**Searching among crystals that contain nitrogen for a target volume per atom**

Which of 11 crystals that contain nitrogen has a volume per atom of 10.10 Å³, within 0.30 Å³? The volume per atom is calculated for one candidate at a time, with PBEsol+D3(BJ)+ATM in GPAW.

The candidates and their known mean atomic mass are as follows.

```
candidate          mean atomic mass (u)
HfN (rock salt)                      96
HfN (zinc blende)                    96
Ta2N (CdI2 type)                    125
CrN (zinc blende)                    33
BN (zinc blende)                     12
ZrTiN2 (P4/mmm)                      42
BN (wurtzite)                        12
TaN (rock salt)                      97
GaN (zinc blende)                    42
TaN (WC type)                        97
HfN (NiAs type)                      96
```

The choice is guided by earlier results for crystals that contain nitrogen, which show that those with a higher mean atomic mass mostly have a larger volume per atom.

Starting with Ta2N, the volume per atom is found to be 12.96 Å³. Too high. We move to a lower mean atomic mass and take HfN (rock salt), whose mean atomic mass is 96 u. The result is 11.24 Å³. This is too high, so a crystal with a lower mean atomic mass is chosen next: ZrTiN2, with a mean atomic mass of 42 u. It gives 10.45 Å³. Since the value lies above the target, CrN follows, with its lower mean atomic mass of 33 u. It yields 10.24 Å³. This crystal is therefore the one that was sought, and the search ends here.